Using PBE in SIESTA 5.4.2, the biaxial strain in the (0001) plane was adjusted from run to run to bring the volume per atom of Lu (hcp) to 29.2 Å³, within 0.1 Å³. The available settings are limited to 0, +1, +2 and +3 %.

Run 1 is at 0 % and gives 29.0 Å³. The value so far is too low. Since stretching a crystal usually gives it more volume, the next run used +1 %, which gave 29.5 Å³. Between the neighbouring settings 0 % and +1 % the result passes through 29.2 Å³, but no available setting lands within the tolerance. The best is 0 %, which gave 29.0 Å³. By linear interpolation the target would be reached at about +0.4 %.